We are given 14 crystals that contain sodium and wish to find one whose minimum direct gap lies within 0.2 eV of 5.9 eV. The minimum direct gap is computed for a single candidate at a time, with HSE06@PBE in GPAW. Before these calculations were made, each structure was relaxed using PBEsol. We start from the following table, which gives the known mean atomic mass of each candidate.

```
candidate                  mean atomic mass (u)
NaIn2AgS4 (C2/m)                           61.1
Na2TaNbO6 (R-3)                            41.6
NaCO2 (P2_1/c)                             16.7
Na3BS3 (C2/c)                              25.1
Na2TeH2O (Pm)                              31.9
NaY3TeSeS3 (P-6)                           65.8
NaTaN2 (R-3m)                              58.0
Na2WO4 (spinel)                            42.0
NaN3 (R-3m)                                16.3
Na2PNO6 (Pm)                               18.7
Na2HgO2 (I4/mmm)                           55.7
Na2SnO3 (Cmcm)                             35.4
NaPbI3 (cubic perovskite)                 122.2
NaLaSe2 (R-3m)                             80.0
```

Among crystals that contain sodium, a higher mean atomic mass has mostly gone with a smaller minimum direct gap in earlier results, and this guides which candidate to try.

Starting with NaIn2AgS4, the calculation gives 2.0 eV. The target has not been reached, and so the next choice is NaN3, with a lower mean atomic mass (16.3 u). This gives 5.8 eV. The search is complete: NaN3 gives 5.8 eV, found after two runs.